This entry searches for the thickness of a film with (001) faces at which the band gap of Na4SnS4 (P-42_1c) is 1.98 eV, allowing 0.01 eV. LDA calculations in VASP supply the values. Before these calculations, all structures were relaxed with PBEsol. The calculations can be set up at 3.5, 6.9, 10.4 and 13.9 Å, and at no other settings.

First run: at 6.9 Å, the value is 2.00 eV.

The result lies above the target, and the direction is not yet known. A run at 10.4 Å gives 1.98 eV.

That meets the target: at 10.4 Å the value is 1.98 eV, close enough to 1.98 eV. The search took two runs.